At which thickness of a film with (10-10) faces does the minimum direct gap of AlCuO2 (P6_3/mmc) come to 3.754 eV, within 0.030 eV? This is found out here by a series of calculations with N12-SX, carried out in VASP. Before these calculations, the crystal structures had been relaxed with HSE06. It should be kept in mind that runs are possible at 4.9, 7.4, 9.9 and 12.3 Å and at no other settings.

The search is started at 4.9 Å, where 4.080 eV is obtained. The search was started at an extreme setting, and the result came out too high. Only one direction is left open. With 9.9 Å, the next run yields 3.523 eV. At 4.9 Å and 9.9 Å, one result is above the target and the other below it. A run at 7.4 Å, between the two, gives 3.743 eV. The result is close enough to the target, 3.754 eV, and no further runs are needed. In total, three runs were made.

A complete list of the runs, in the order in which they were made, is given below.

```
thickness (Å)	minimum direct gap (eV)
4.9	4.080
9.9	3.523
7.4	3.743
```